The aim is to determine the share of As replaced by Sb for which Al5GaAs5P (Pm) attains a band gap of 1.039 eV, within a tolerance of 0.007 eV. The calculations are carried out in GPAW with HSE06@PBE. All structures used here were previously relaxed with PBE. Calculations are available only at the following settings: 0, 40, 60, 80 and 100 %.

Starting at 40 %, the value obtained is 1.209 eV. The result lies above the target. To establish the direction of the trend, a second run is performed at 80 %, with the result 1.053 eV. The direction of the last step was correct, but its size was too small. Continuing in the same direction, the run at 100 % gives 1.036 eV. The result is within the tolerance, so no further run is needed. In total, three runs were made. If the runs are interpolated, a value of precisely 1.039 eV corresponds to a setting of approximately 96.5 %.